# Selection of a crystal from crystals that contain aluminium by its effective electron mass

Which of 13 crystals that contain aluminium has an effective electron mass of 0.372 mₑ, within 0.020 mₑ? The effective electron mass is calculated for one candidate at a time, with PBE in ABINIT. Earlier calculations provide the minimum direct gap of every candidate. The values are shown below.

| candidate | structure | minimum direct gap (eV) |
|---|---|---|
| Al3InN4 | P3m1 | 1.40 |
| Al5GaP6 | P3m1 | 2.10 |
| Sc5Al3N8 | P3m1 | 3.03 |
| Sc5AlN6 | P31m | 0.77 |
| ScAl3N4 | P3m1 | 3.04 |
| ScAlGa2O6 | Cm | 2.78 |
| Sr2AlSbO6 | Fm-3m | 1.94 |
| Al5GaSb6 | P3m1 | 0.59 |
| Al5C3N | P6_3/mmc | 2.12 |
| GaAlAs2 | P-4m2 | 0.85 |
| AlGa3In4N8 | Pm | 0.44 |
| ScAlCu2O4 | P-3m1 | 2.24 |
| Al5GaAs6 | P3m1 | 1.17 |

In the earlier results for crystals that contain aluminium, the effective electron mass was mostly larger for crystals whose minimum direct gap is larger. This trend guided the order in which candidates were examined.

The first candidate is ScAlGa2O6, and its effective electron mass comes out as 0.338 mₑ. Since the value is too low, a candidate with a larger minimum direct gap is chosen. Sc5Al3N8 (3.03 eV) gives 0.360 mₑ. The target 0.372 mₑ is thereby met, so this crystal was taken as the one looked for.